The aim is to find, among 15 crystals that contain silver, a crystal whose elastic constant C33 is 137 GPa to within 4 GPa. Candidates are calculated one after another using PBEsol in the unnamed plane-wave code. The table below lists the formation energy of each candidate, taken from previous calculations.

```
candidate    structure  formation energy (eV/atom)
CuAgSn             R3m                        0.16
Zn2CuAg         P4/mmm                       -0.08
HfAgSn           P-62m                       -0.16
Mg2GaAgSe4       I-42m                       -0.81
Al3AgAs2Se2      P-4m2                       -0.49
InAg2Au          P-3m1                        0.01
CdAg2GeTe4       I-42m                       -0.11
CuAgSn2          P-3m1                       -0.04
Al3Cu2Ag        P4/mmm                       -0.12
TiCuAg2           P3m1                        0.08
InCuAg2          P-6m2                        0.12
LiIn2AgS4          I-4                       -0.70
LiTa2AgSe6          R3                       -0.57
TiZnCuAgS4         I-4                       -0.72
AlAgSiTe4          I-4                       -0.19
```

For crystals that contain silver, previous results indicate that the elastic constant C33 is mostly higher where the formation energy is higher. The choice of candidates is guided accordingly. The first result, for TiZnCuAgS4, is 91 GPa. The last value being too low, Al3AgAs2Se2 follows, with a higher formation energy of -0.49 eV/atom. It returns 93 GPa. Being too low, the last result points to a higher formation energy. AlAgSiTe4, with -0.19 eV/atom, is calculated next and gives 51 GPa. The value for AlAgSiTe4 runs counter to the rule of thumb, moving away from the target. Formation energy is therefore not the sole guide, and further candidates are considered. Being too low, the last result points to a higher formation energy. InCuAg2, with 0.12 eV/atom, is calculated next and gives 147 GPa. The straight line through the two most recent results reaches the target near a formation energy of 0.09 eV/atom. TiCuAg2, with 0.08 eV/atom, is the closest candidate left. Its result is 207 GPa. TiCuAg2 does not follow the expected trend: its result lies further from the target. This shows that formation energy is not all that counts. The search continues. Since the value exceeds the target, the next candidate has a lower formation energy. This is HfAgSn (-0.16 eV/atom), which yields 134 GPa. Since the value is sufficiently close to the target of 137 GPa, this is the crystal that was being looked for. The search required six runs.